Using VASP 6.6.1 with r2SCAN, 11 point defects in crystals that contain nitrogen are screened one at a time for a substitution energy of 3.3 eV, within 0.1 eV.

Earlier calculations give the change in volume per atom for every candidate, as listed below.

```
candidate  crystal structure                      defect  change in volume (%)
Sn3N4                   P31c   C-doped, cell of 28 atoms                   0.7
BaSi6N8O                Imm2  Ga-doped, cell of 32 atoms                   2.1
Sc3GeN2             P6_3/mmc  As-doped, cell of 36 atoms                   3.9
ScTiN2                P4/mmm  Al-doped, cell of 32 atoms                  -1.8
MgSiN2                  R-3m  Li-doped, cell of 28 atoms                  -0.7
InN                 wurtzite  Co-doped, cell of 36 atoms                  -1.7
CuCSN                 P6_3mc   O-doped, cell of 32 atoms                  -0.3
Zr3HfCN3                P3m1   F-doped, cell of 32 atoms                   0.2
GaAl3N4                   Cm  Si-doped, cell of 32 atoms                  -0.2
Si2N2O                Cmc2_1  Na-doped, cell of 30 atoms                   1.6
Hf3Si3N8                  C2  Ga-doped, cell of 28 atoms                   2.2
```

Earlier results for point defects in crystals that contain nitrogen show that those with a larger change in volume per atom mostly have a higher substitution energy. This guides the choice of candidates.

1. A first calculation for Al-doped ScTiN2 returns 1.9 eV.
2. With the result too low, the search moves to Li-doped MgSiN2, whose change in volume per atom is -0.7 %, a larger value. It yields 1.7 eV.
3. Against expectation, Li-doped MgSiN2 lands further from the target. Change in volume per atom alone does not decide the outcome, and the search goes on. Next, F-doped Zr3HfCN3, picked for its larger change in volume per atom of 0.2 % because the last value was too low. It returns -2.7 eV.
4. The result for F-doped Zr3HfCN3 moved away from the target, against the rule of thumb, so change in volume per atom is not all that counts. The search continues. Since the result falls short, As-doped Sc3GeN2 is chosen for its larger change in volume per atom of 3.9 %. Result: 3.3 eV.

Since this crystal fits, the search stops after four runs.